# Value of the share of Hf replaced by Ge for a chosen effective electron mass in Hf3N2O3 (Cmcm)

Which share of Hf replaced by Ge gives Hf3N2O3 (Cmcm) an effective electron mass of 1.087 mₑ, within 0.040 mₑ? Runs with r2SCAN+rVV10 in the unnamed plane-wave code settle the question. Calculations are available only at the following settings: 33.3, 50, 83.3 and 100 %.

Starting at 83.3 %, the value comes out as 0.288 mₑ.

The value is too low. With only one run the direction is unknown, so a second run follows at 33.3 %, giving 1.072 mₑ.

The target of 1.087 mₑ is thus met within the tolerance, and the search stops here.